Which of the crystals of space group I4/mmm has the wanted maximum zone-centre phonon frequency without LO shift?

The question here is which of 10 crystals of space group I4/mmm reaches a maximum zone-centre phonon frequency without LO shift of 145.2 cm⁻¹, give or take 20.0 cm⁻¹. We calculated the maximum zone-centre phonon frequency without LO shift one candidate at a time, using PET-OMat-S+D3(BJ) in UPET. The table below lists the volume per atom of each candidate, taken from earlier calculations.

```
candidate,volume per atom (Å³)
Na2La2BiCl5,34.1
Bi2SeO2,18.4
Y2Sc3N5,12.6
Mg4ZnO5,9.5
Sc4InN5,11.5
Hf4P4C,23.1
K5Sr2As3,34.8
Sc2AlN3,10.4
HgF,19.1
Sc3In2N5,11.9
```

Previous results for crystals of space group I4/mmm suggest that the volume per atom and the maximum zone-centre phonon frequency without LO shift tend to move in opposite directions: a larger volume per atom mostly means a lower maximum zone-centre phonon frequency without LO shift. We let this guide our choice.

First we calculated Bi2SeO2: 435.7 cm⁻¹.

This is too high, so next we tried a crystal with a larger volume per atom: Na2La2BiCl5, whose volume per atom is 34.1 Å³. It gives 256.9 cm⁻¹.

Since this is too high, the next candidate should have a larger volume per atom. We chose K5Sr2As3 (34.8 Å³) and got 156.4 cm⁻¹.

This matches 145.2 cm⁻¹ within the tolerance, so the search is over.